Which biaxial strain in the (001) plane gives BaSr3O4 (Pm-3m) a density of 5.34 g/cm³, within 0.01 g/cm³? Each run is an r2SCAN calculation in the unnamed plane-wave code. Calculations can be done at -2, -1, 0, +1 and +2 % only.

The first run, at 0 %, gives 5.26 g/cm³.

So far the result is too low. Because stretching a crystal usually lowers its density, the search moves to −1 %. The result there is 5.33 g/cm³. This meets the target within the tolerance, and no further runs are needed.